# Finding the pressure that gives AlRu (CsCl type) a chosen lattice parameter a

For AlRu (CsCl type), which pressure gives a lattice parameter a of 2.9920 Å? Within 0.0020 Å is close enough. Calculations with PBE in VASP 6.6.1 will tell. Bear in mind that the runs are limited to 0, 2.5, 5 and 10 GPa.

To begin, we take 5 GPa. This yields 2.9797 Å.
The result so far is too low. Physics gives a guide here: pressure usually shortens the lattice parameters. Following it, we choose 0 GPa and obtain 3.0029 Å.
A linear estimate from the last two points puts the target near 2.3 GPa. We run at 2.5 GPa, the closest setting on offer, and get 2.9909 Å.
That lies within the tolerance. The search is complete after three runs.